**Data on ZnHgSeS (P3m1): biaxial strain in the (10-10) plane and the resulting maximum zone-centre phonon frequency without LO shift**

The question is which biaxial strain in the (10-10) plane gives ZnHgSeS (P3m1) a maximum zone-centre phonon frequency without LO shift of 417 cm⁻¹, within 1 cm⁻¹. It is answered by calculations with Stillinger-Weber, carried out in LAMMPS 22 Jul 2025. Calculations are available only at the following settings: -4.5, -3, -1.5 and 0 %.

At 0 %, the first run yields 409 cm⁻¹. The first run was made at a setting at one end of the range, and its value was too low, so only settings on one side remain. The next run therefore uses -1.5 %, which gives 415 cm⁻¹. The last step went the right way but not far enough, so the next run is at -3 %. It gives 421 cm⁻¹. The search ends without a suitable setting. The target of 417 cm⁻¹ lies between the results for the adjacent settings -3 % and -1.5 %, yet both fall outside the tolerance. The closer of the two is -1.5 %, with 415 cm⁻¹. A straight line between them reaches the target at roughly -2.0 %.